11 crystals that contain silver are candidates. Goal: transverse speed of sound 2.025 km/s within 0.030 km/s. The transverse speed of sound of each is computed in turn with LDA in CP2K.

Mean nearest-neighbour distance from earlier calculations, by candidate:

<table>
<tr><th>candidate</th><th>structure</th><th>mean nearest-neighbour distance (Å)</th></tr>
<tr><td>AlGaAg2S4</td><td>I-4</td><td>2.308</td></tr>
<tr><td>Al2GaAg3Se6</td><td>C2</td><td>2.446</td></tr>
<tr><td>Ag2HgSnSe4</td><td>I-42m</td><td>2.570</td></tr>
<tr><td>GaCd2AgS4</td><td>I-42m</td><td>2.360</td></tr>
<tr><td>CuAgHgSnSe4</td><td>I-4</td><td>2.450</td></tr>
<tr><td>CsRbAgSbCl6</td><td>F-43m</td><td>2.803</td></tr>
<tr><td>YInAg2S4</td><td>I-4</td><td>2.478</td></tr>
<tr><td>TlAgSe2</td><td>I-42d</td><td>2.597</td></tr>
<tr><td>GaAgSe2</td><td>I-42d</td><td>2.454</td></tr>
<tr><td>RbKAlAgF6</td><td>F-43m</td><td>2.077</td></tr>
<tr><td>AlGaCuAgTe4</td><td>I-4</td><td>2.578</td></tr>
</table>

Among crystals that contain silver, a larger mean nearest-neighbour distance mostly goes with a lower transverse speed of sound, according to earlier results. The search uses this.

First candidate: CsRbAgSbCl6. Its transverse speed of sound is 1.810 km/s. The value is too low. TlAgSe2, with a smaller mean nearest-neighbour distance of 2.597 Å, comes next and gives 1.396 km/s. Against the rule of thumb, TlAgSe2 lies further from the target. So mean nearest-neighbour distance does not decide alone. The search goes on. Since we fell short, we look for a smaller mean nearest-neighbour distance. RbKAlAgF6, at 2.077 Å, gives 2.005 km/s. This crystal satisfies the search for 2.025 km/s. Total: three runs.